### Crystals of space group Amm2 screened for band gap

The task is to find, among 10 crystals of space group Amm2, one with a band gap of 1.300 eV, within 0.100 eV. Candidates are calculated one by one with PBE in CP2K. The table lists the formation energy of each candidate from earlier calculations.

| candidate | formation energy (eV/atom) |
|---|---|
| TaNb4W8Mo | -0.054 |
| KSn2BiO6 | -1.294 |
| LaNbPb2O6 | -2.162 |
| Sr2Zr2Bi3Cl3 | -1.045 |
| CaTi2PbSeO5 | -2.402 |
| Ba2CaSn3O9 | -2.004 |
| KHf2InSe6 | -0.905 |
| BaHf2SnO6 | -2.976 |
| Hf3TiO8 | -3.389 |
| TaVSi4 | -0.261 |

The choice is guided by earlier results. For crystals of space group Amm2, a higher formation energy mostly means a smaller band gap. We start with BaHf2SnO6, which gives 3.511 eV. Too high. Next comes Sr2Zr2Bi3Cl3, whose formation energy is higher at -1.045 eV/atom. Its result is 0.000 eV. By a linear estimate, the target corresponds to a formation energy of about -1.760 eV/atom. Among those left, Ba2CaSn3O9 (-2.004 eV/atom) is closest. The calculation gives 0.177 eV. This is too low. The next candidate should have a lower formation energy. CaTi2PbSeO5, at -2.402 eV/atom, gives 1.175 eV. The range from -2.976 eV/atom to -2.402 eV/atom is where the wanted formation energy should lie. That range follows from the results so far and the rule that guided the search. It contains no untried candidate. The closest result was 1.175 eV, for CaTi2PbSeO5. The search ends here without a match.